There are 9 candidates, all sheets that contain tellurium. The goal is an ionisation energy of 5.68 eV, with a tolerance of 0.06 eV. Calculations use PBEsol in VASP, one crystal at a time. The table lists the band gap for each candidate. The values come from earlier calculations.

```
candidate    band gap (eV)
Ge4TeSe2S             0.88
BiSb3TeSe5            0.53
Bi4Sb2Te6S3           0.70
ScTeCl                2.01
BiSb3Te4S2            0.71
P2Te2Se               0.57
Bi6TeSe3S5            0.91
CrSnTe3               0.15
ZrTe2I2               0.99
```

For sheets that contain tellurium, band gap and ionisation energy tend to rise together. Earlier results show a larger band gap mostly paired with a higher ionisation energy. This steers the choice.

Candidate one is CrSnTe3. Result: 4.83 eV.

The value lies below the target. A candidate with a larger band gap is needed. BiSb3Te4S2, at 0.71 eV, gives 5.06 eV.

That is too low. The next candidate has a larger band gap: ZrTe2I2, at 0.99 eV. It gives 5.33 eV.

This undershoots. The search turns to ScTeCl, whose band gap is larger at 2.01 eV. The result is 6.97 eV.

The search ends without a match. Based on the results so far and the rule that guided the search, the wanted crystal should have a band gap between 0.99 eV and 2.01 eV. No untried candidate falls in that range. The closest result was that of ZrTe2I2, at 5.33 eV.